## Finding a suitable formation energy among crystals that contain titanium

The question addressed here is which of 11 crystals that contain titanium reaches a formation energy of −2.6986 eV/atom, allowing a deviation of 0.1000 eV/atom. Candidates were calculated singly with r2SCAN in VASP.

The mean atomic mass is available for all candidates and is tabulated here.

| candidate | structure | mean atomic mass (u) |
|---|---|---|
| ZrTiSn2O6 | Pmm2 | 47.3 |
| HfTiNb2Si4 | Pmmm | 65.6 |
| TiPbN2 | P4/nmm | 70.8 |
| TiZnCu2Te4 | Aem2 | 93.8 |
| HfTiNb2C4 | R3m | 57.5 |
| TiVO3 | R3c | 29.4 |
| TiNbCr2O8 | Cmmm | 31.1 |
| TiV3Co8 | P-4m2 | 56.0 |
| TiMo2 | cubic Laves | 79.9 |
| Zr3Ti2N5 | C2/m | 43.9 |
| HfTiAl4O10 | Amm2 | 30.9 |

The selection is guided by earlier results for crystals that contain titanium: in these, a higher mean atomic mass mostly goes with a higher formation energy.

Starting with HfTiAl4O10, the result is −3.4162 eV/atom. To raise the result, a candidate with a higher mean atomic mass is needed. Zr3Ti2N5, at 43.9 u, gives −1.9354 eV/atom. The last two results define a straight line. It reaches the target at a mean atomic mass of about 37.2 u. Among those left, TiNbCr2O8 is closest, at 31.1 u, and gives −2.7265 eV/atom. The result falls within the tolerance, so this crystal is the one that was looked for, and the search ends after three runs.